Our task is to locate the strain along [110] under uniaxial stress that brings the volume per atom of Ga2CdO4 (spinel) to 11.83 Å³, within 0.01 Å³, by means of PBE calculations in Quantum ESPRESSO. The admissible settings for a run are -2, -1, 0, +1 and +2 %. No other values can be treated.

At 0 %, the initial run gives 11.91 Å³. We know from physics that stretching a crystal usually gives it more volume. With the present value too high, the appropriate next setting is -1 %, and the calculation there gives 11.87 Å³.

From a linear estimate based on the last two runs, the target should be reached at about -2.0 %. The run at -2 %, the nearest possible setting, gives 11.83 Å³. This agrees with the target within the tolerance, and the search concludes.